Using PBE in VASP 6.6.1, we determined the share of Sc replaced by Al required for the lattice parameter c of YSc4N5 (Immm) to equal 15.5244 Å within 0.0700 Å. Runs are available at 0, 25, 50, 75 and 100 % and at no other settings.

At 25 %, the initial run gave a value of 15.9250 Å. The value is too high, and one point alone does not indicate the direction of the trend. A second run at 50 % gave 15.7022 Å. A linear estimate based on the last two runs places the target near 70 %. We therefore calculated at 75 %, the closest available setting, and obtained 15.3537 Å. No setting met the tolerance. The target of 15.5244 Å lies between the results for 50 % and 75 %, which are neighbouring settings, but neither result is close enough. The nearer of the two is 75 %, with 15.3537 Å, and linear interpolation between them places the target at about 63 %.